We sought which of 9 crystals of space group Imm2 has an effective electron mass of 0.40 mₑ, within 0.05 mₑ, calculating the effective electron mass one candidate at a time with PBE in CP2K. All calculations were carried out on structures that had been relaxed beforehand using PBEsol.

Table entries below give the band gap of each candidate as known from earlier calculations.

```
candidate   band gap (eV)
TiSiGeSnO8          1.798
BaSrZr2O6           3.604
HfTiSi2O8           1.833
LuScInN3            1.119
Al2In5As6P          0.310
AlIn2SbP2           0.349
Mg3CdSn2O8          2.004
AlGa4In2P7          1.354
B3P2N               0.702
```

Among crystals of space group Imm2, a larger band gap has mostly gone with a larger effective electron mass in earlier results, and the choice of candidates is guided by this.

Calculated first, TiSiGeSnO8 has an effective electron mass of 1.35 mₑ.

Being too high, this led us to a candidate with a smaller band gap, namely Al2In5As6P (0.310 eV), for which the calculation gives 0.03 mₑ.

On a linear estimate, the target should be met at a band gap near 0.727 eV. B3P2N, with a band gap of 0.702 eV, is the nearest of the remaining crystals and gives 0.38 mₑ.

The search therefore ends with this crystal, which is the one that was sought.